**Selecting a crystal by elastic constant C12 from crystals of space group R-3**

We search 11 crystals of space group R-3 for an elastic constant C12 of 136.49 GPa, within 5.00 GPa, running SevenNet-l3i5 in SevenNet on a single candidate at each step.

For each candidate, earlier calculations supply the formation energy, shown in the table that follows.

```
candidate   formation energy (eV/atom)
InCuC2O6                        -1.235
ZnIn2GeO6                       -1.477
LiNbS3                          -0.977
Lu2CdSiO6                       -2.744
CdPtCl6                         -0.648
La2SnPbO6                       -2.379
La2MgSiO6                       -3.134
Li2NbSbO6                       -2.061
La2AlBiO6                       -2.689
Li16Sb2N8O                      -0.606
AlGaO3                          -2.414
```

Among crystals of space group R-3, a higher formation energy mostly goes with a lower elastic constant C12, according to earlier results. The search uses this to choose among the candidates. For the first candidate, CdPtCl6, the calculation yields an elastic constant C12 of 19.49 GPa. Since the value is too low, the next choice is La2AlBiO6, with a lower formation energy of -2.689 eV/atom. The calculation returns 110.27 GPa. Too low, so we turn to La2MgSiO6, whose formation energy of -3.134 eV/atom is lower. It gives 192.07 GPa. A linear estimate from the last two results points to a formation energy near -2.832 eV/atom. The closest remaining candidate is Lu2CdSiO6, at -2.744 eV/atom, and it yields 135.96 GPa. The search therefore ends with this crystal as the one sought.